The question is which share of Si replaced by Ge brings the Young's modulus of SiSnC2 (R3m) to 242.6 GPa, within 1.0 GPa. Calculations with PET-OMAD-S in UPET answer it. The set of possible settings is limited to 0, 33.3, 66.7 and 100 %.

At 33.3 %, the first result is 254.1 GPa. The value exceeds the target. One run cannot show which way to go. A second run at 0 % gives 264.1 GPa. A straight line through the last two results points to roughly 72 %. The next run uses 66.7 %, the nearest setting. It yields 248.1 GPa. The linear estimate from the last two runs is about 90 %. The closest setting on offer is 100 %. The result is 242.3 GPa. This is within the tolerance. The search ends.